At which biaxial strain in the (001) plane does the volume per atom of Ge3Sn (P2_1/m) reach 25.858 Å³? We allow a tolerance of 0.030 Å³ and find the answer with GFN1-xTB calculations in tblite 0.8.0. We cannot choose any setting we like here. The only ones we can run are -0.8, 0, +0.8 and +1.6 %.

The search starts at 0 %, where the result is 26.051 Å³.

The value so far is too high. We know that stretching a crystal usually gives it more volume, so the next setting should lie on the side this points to. We try -0.8 %, which gives 25.842 Å³.

This is close enough to the target of 25.858 Å³, so the search ends after two runs.